Question: which pressure brings the change in volume per atom of Zn2CdHgS4 (P3m1) to −10.4 %, within 0.4 %? Method: PBE in GPAW 26.7.0. Calculations can be run at 2, 4, 6 and 8 GPa and at no other settings.

The first run, at 4 GPa, gives −5.8 %. Too high. A single run cannot show the direction, so 2 GPa is tried next. It gives −3.2 %.

The last two points, joined by a straight line, meet the target at about 7.5 GPa. The closest setting on offer is 8 GPa. There the value is −10.3 %. This lies close enough to the target of −10.4 %. The search stops after three runs.